Using the unnamed code with r2SCAN, I searched for the biaxial strain in the (0001) plane at which the density of Ga5InN6 (P3m1) comes to 6.394 g/cm³, within 0.009 g/cm³. The runs are limited to the following settings: -1, -0.5, 0, +0.5 and +1 %.

Run 1 at 0 % comes out at 6.293 g/cm³. The value so far is too low. Since stretching a crystal usually lowers its density, the next run goes to −0.5 %, which gives 6.341 g/cm³.

A straight line through the last two runs reaches the target at about −1.05 %. The nearest available setting is −1 %, which gives 6.389 g/cm³. This one is inside the tolerance, and the search ends with three runs.